**Search over biaxial strain in the (100) plane for a target volume per atom of CoNiCu (I4mm)**

For CoNiCu (I4mm), the biaxial strain in the (100) plane is varied until the volume per atom comes to 11.13 Å³ within 0.03 Å³. Method: EAM, program: LAMMPS. The available settings are limited to -2, -1, 0, +1 and +2 %.

Starting at 0 %, a value of 11.27 Å³ is found. Because stretching a crystal usually gives it more volume, and the value obtained so far is too high, the search was moved to -2 %. This run gave 11.00 Å³. The linear estimate is about -1.0 %. Nearest setting: -1 %. Result: 11.13 Å³. This meets the target: -1 %, with 11.13 Å³, after three runs.

All runs described above are listed below in the order in which they were carried out.

\begin{tabular}{lr}
\hline
strain (\%) & volume per atom (Å³) \\
\hline
0 & 11.27 \\
-2 & 11.00 \\
-1 & 11.13 \\
\hline
\end{tabular}